## Selection from crystals of space group P4/mmm by formation energy

Which of 11 crystals of space group P4/mmm has a formation energy of -0.65 eV/atom, within 0.10 eV/atom? We calculate the formation energy one candidate at a time with r2SCAN in VASP 6.6.1.

Below, each candidate is given with its mean nearest-neighbour distance from prior calculations.

```
candidate   mean nearest-neighbour distance (Å)
Li2AlPTe                                  2.557
CuPbSe2                                   2.791
CaZrAl2O6                                 1.967
Cs2AuPI6                                  3.062
NbZnAu6                                   2.814
Na2TiWO6                                  2.027
NaCuO2                                    1.997
Al6CoAg4Pt                                2.669
Sr2TaAlO6                                 2.084
Sr3HfMn2O9                                2.079
ZnAgRe2                                   2.611
```

Guided by earlier results for crystals of space group P4/mmm, in which the formation energy is mostly higher where the mean nearest-neighbour distance is larger, the search proceeds accordingly.

First, ZnAgRe2 is calculated, yielding 0.57 eV/atom.

Since the value lies above the target, we choose Sr2TaAlO6, a crystal with a smaller mean nearest-neighbour distance (2.084 Å). It returns -3.35 eV/atom.

The last two results, joined by a straight line, point to a mean nearest-neighbour distance of roughly 2.447 Å. Li2AlPTe, with 2.557 Å, is nearest among those left and returns -0.60 eV/atom.

This is the crystal sought, and the search ends after three runs.